# Matching a required density within a set of crystals of space group P-3m1

One candidate at a time, PET-OMat-S calculations in UPET give the density of 12 crystals of space group P-3m1, until one reaches 7.001 g/cm³ within 0.300 g/cm³. The table below gives the known mean atomic mass for every candidate.

| candidate | mean atomic mass (u) |
|---|---|
| ScAl2BiO6 | 40.4 |
| Al2Co | 37.6 |
| ZrTa5C6 | 89.0 |
| Ba3Nb2ZnO9 | 53.8 |
| CuAu2Sn3 | 135.6 |
| Nb2BiSbS4 | 80.6 |
| Ba3Nb2MnO9 | 53.1 |
| TiWN2 | 64.9 |
| Cr6GeSn | 62.9 |
| HfTaN2 | 96.9 |
| TiAl | 37.4 |
| Mg2CrMoN4 | 31.6 |

Earlier results for crystals of space group P-3m1 show that those with a higher mean atomic mass mostly have a higher density. The search uses this to choose the next candidate. First calculated is TiWN2. Its density comes out as 10.798 g/cm³. The result lies above the target. Next is Mg2CrMoN4, whose mean atomic mass of 31.6 u is lower, and the calculation gives 5.654 g/cm³. A straight line through the last two results puts the target at a mean atomic mass of about 40.3 u. Of the remaining candidates, ScAl2BiO6 comes nearest, at 40.4 u, and gives 5.676 g/cm³. Too low. The next candidate, Ba3Nb2ZnO9, has a higher mean atomic mass of 53.8 u and gives 6.226 g/cm³. The result lies below the target. Next is Cr6GeSn, whose mean atomic mass of 62.9 u is higher, and the calculation gives 7.874 g/cm³. The search ends without a match. Based on the results so far and the rule that guided the search, the wanted crystal should have a mean atomic mass between 53.8 u and 62.9 u, but none of the untried candidates falls in this range. The closest result came from Ba3Nb2ZnO9, with 6.226 g/cm³.